Search over share of Ge replaced by Si for a target mean nearest-neighbour distance of MgCo6Ge6 (P6/mmm)

Target: a mean nearest-neighbour distance of 2.4194 Å (tolerance 0.0040 Å) for MgCo6Ge6 (P6/mmm), to be reached by adjusting the share of Ge replaced by Si. Method r2SCAN, code unnamed. No settings other than 0, 33.3, 66.7, 83.3 and 100 % can be run.

The search begins at 83.3 %, which gives 2.3432 Å. Since one run cannot show the direction, and the value is below the target, the next run is at 33.3 %. It yields 2.3864 Å. The direction was right, but the step was too short. Continuing to 0 % gives 2.4189 Å. That meets the target of 2.4194 Å. Search complete.